The thickness of a film with (11-20) faces required for Zn3HgS4 (P3m1) to have a minimum direct gap of 2.51 eV, within a tolerance of 0.04 eV, is found through a series of PBEsol calculations in VASP. Calculations are available only at the settings 3.9, 5.8, 7.7 and 9.6 Å.

Starting at 7.7 Å, the calculation returns 1.88 eV. This value is too low, and a single run does not show which direction to take, so a second run is made at 5.8 Å. It gives 2.14 eV. The value moved toward the target without reaching it, and the search continues further at 3.9 Å, which gives 2.53 eV. With the result inside the tolerance, the search is complete after three runs.